The goal is to find the pressure at which the lattice parameter b of CuPt3 (Pmmm) comes to 3.871 Å, give or take 0.003 Å. The tool for this is PBE, run in CP2K. The calculations could be run only at 0, 2.5, 5, 7.5 and 10 GPa.

A first run at 10 GPa returns 3.855 Å. So far the value is too low. Physics tells us that pressure usually shortens the lattice parameters. That points the search toward 5 GPa. The run there gives 3.886 Å.

Drawing a straight line through the last two results points to about 7.4 GPa. The closest setting we can use is 7.5 GPa. It gives 3.870 Å. This result is close enough to the target of 3.871 Å. The search is over after three runs.